Which of 11 crystals that contain germanium has a density of 8.25 g/cm³, within 0.30 g/cm³? The density is calculated with optB88-vdW in SIESTA 5.4.2, one candidate at a time.

For all candidates the mean atomic mass is known in advance, as listed here.

| candidate | structure | mean atomic mass (u) |
|---|---|---|
| Al2GeSe | I-42d | 51.39 |
| Si3GeC4 | P3m1 | 25.62 |
| Mg2ZrGeN4 | Cm | 33.56 |
| NiPd3Si3Ge | Pm | 66.85 |
| Ni3IrSi3Ge | Pm | 65.65 |
| SiGe2Sn | P-4m2 | 73.01 |
| HfTaSiGe | P2_1/m | 115.04 |
| NiIrGe | Pmn2_1 | 107.85 |
| Si4GeSnC2 | Pm | 40.96 |
| HfTiSiGe | P2_1/m | 81.77 |
| LaRuGe3 | I4mm | 91.57 |

Previous calculations on crystals that contain germanium show a tendency for the density to be higher when the mean atomic mass is higher, and this informs the selection.

Starting with Si4GeSnC2, the result is 3.98 g/cm³. The value lies below the target. The next candidate has a higher mean atomic mass: HfTiSiGe, at 81.77 u, which gives 8.03 g/cm³. The crystal therefore meets the requirement, and the search stops after two runs.